The task is to find the pressure at which the mean nearest-neighbour distance of AlAs (zinc blende) reaches 2.459 Å, within 0.002 Å. Calculations with PBE in Quantum ESPRESSO 7.5 answer it. Only 0, 1, 2 and 4 GPa can be used. Other settings are not available for runs.

At 0 GPa, the first calculation gives 2.483 Å. So far the result is too high. Since pressure usually brings the atoms closer together, the search moves to 1 GPa. That run gives 2.471 Å.

A linear estimate from the last two runs points to about 2.0 GPa. The closest setting that can be used is 2 GPa. The result there is 2.460 Å. The target is met. The search ends here, after three runs.

The table lists all runs described above. They appear in the order they were made.

| pressure (GPa) | mean nearest-neighbour distance (Å) |
|---|---|
| 0 | 2.483 |
| 1 | 2.471 |
| 2 | 2.460 |